For Mg3ZnO4 (Pm-3m), the volume per atom is to reach 9.576 Å³, within 0.020 Å³. The biaxial strain in the (001) plane needed for this is found with PBE calculations in VASP 6.6.1. Values can be obtained at -1.6, -0.8, 0, +0.8 and +1.6 %, but not in between.

Starting at 0 %, the value is 9.750 Å³. The next run uses −1.6 % and gives 9.569 Å³. This choice follows from the last result, which was too high, and from the fact that stretching a crystal usually gives it more volume. The target is met at −1.6 %, with 9.569 Å³. In total, two runs were made. Interpolating between the runs gives about −1.538 % for exactly 9.576 Å³.